# Adjusting the pressure to set the density of ZnCdSe2 (P-4m2)

At which pressure does the density of ZnCdSe2 (P-4m2) reach 5.78 g/cm³, within 0.03 g/cm³? Calculations with PET-OMat-S in UPET 0.3.1 answer this. For this question the available settings are 0, 2, 4 and 6 GPa, and the answer must be drawn from among them.

The first run, at 4 GPa, gives 5.61 g/cm³. The value so far is too low. Since pressure raises the density, the next setting lies on the side that corrects this, and it is 6 GPa. It gives 5.77 g/cm³. The target of 5.78 g/cm³ is thus met within the tolerance, and the search ends.